### Target mean nearest-neighbour distance of Ti (hcp) and the corresponding shear strain between [11-20] and [1-100]

A mean nearest-neighbour distance of 2.8499 Å, within 0.0008 Å, was sought for Ti (hcp) by varying the shear strain between [11-20] and [1-100]. All runs were performed with SCAN in VASP. Calculations can be performed only at the following settings: 0, +1.5, +3 and +4.5 %.

At 0 %, the first calculation yielded 2.8658 Å. Since the first run, at the outermost setting, gave too high a value, only one direction was left open. Accordingly, +3 % was examined next, and 2.8590 Å was obtained. The direction proved correct but the step too small, and a further run at +4.5 % gave 2.8504 Å. This result is within the tolerance, so the search was concluded.